# Crystals of space group I-4 screened by density

The aim is to find, among 8 crystals of space group I-4, one with a density of 6.1 g/cm³, within 0.2 g/cm³. Candidates are calculated one after another with PBEsol in VASP. The table below gives the mean atomic mass of each candidate, known in advance.

```
candidate   mean atomic mass (u)
Zn2SiSnBi4                139.18
LaScTaNbO8                 48.81
BPS4                       28.34
MgZnNi4O8                  32.32
Al2CuAgSe4                 67.66
Mg2SiGeP4                  34.15
GeSnTe4                   116.96
Li3TlH8N4                  18.08
```

Earlier results for crystals of space group I-4 show that those with a higher mean atomic mass mostly have a higher density. This guides the choice of the next candidate.

The first calculation, for BPS4, gives 2.5 g/cm³. Too low. The search moves to a higher mean atomic mass and takes GeSnTe4 (116.96 u). Its result is 5.7 g/cm³. Joining the last two results by a straight line suggests a mean atomic mass of about 128.04 u. Zn2SiSnBi4, at 139.18 u, is the nearest remaining candidate and gives 7.2 g/cm³. The search ends without a match. Based on the results so far and the rule that guided the search, the wanted crystal should have a mean atomic mass between 116.96 u and 139.18 u. None of the untried candidates falls in that range. The closest result was that of GeSnTe4, at 5.7 g/cm³.